Exercise: choosing among crystals of three elements by longitudinal speed of sound

Exercise: which of 15 crystals of three elements has a longitudinal speed of sound of 7.67 km/s, within 0.20 km/s? The longitudinal speed of sound is calculated with MACE-MPA-0+D3(BJ) in MACE 0.3.16, one candidate at a time.

From earlier calculations, the candidates have the following values of volume per atom.

```
candidate  structure  volume per atom (Å³)
Al3GaS6           R3                17.333
Y2Se2O          Pnma                21.440
ZrGeO4        Pmn2_1                11.325
CuAgS           Cmcm                17.940
Hg7Te5Se2         Cm                33.729
ScInN2         Fd-3m                11.861
AlGa5Sb6        C222                28.730
AlGaS3           R32                17.641
AlInO3           R3c                10.325
TiSi3O8         P2/m                 8.512
ZrGeO4        P2_1/c                11.244
YScN2             C2                12.915
B6As5N          P31m                12.483
ScInN2          Imma                11.893
Hf5SiN8         R-3m                12.147
```

Guide: in earlier results for crystals of three elements, the longitudinal speed of sound is mostly lower where the volume per atom is larger.

Calculating TiSi3O8 first yields a longitudinal speed of sound of 11.09 km/s. Since the value is too high, CuAgS follows, its volume per atom being larger at 17.940 Å³. It yields 2.89 km/s. A straight line through the last two results puts the target at a volume per atom of about 12.444 Å³. Of the crystals left, B6As5N comes nearest (12.483 Å³), and it gives 7.21 km/s. Linear estimate from the last two results: a volume per atom of about 11.902 Å³. The closest remaining candidate is ScInN2 (Imma), at 11.893 Å³. It gives 7.33 km/s. The result is below the target, so we move to a smaller volume per atom and take ZrGeO4 (P2_1/c), at 11.244 Å³. Result: 7.57 km/s. This is the crystal sought, found after five runs.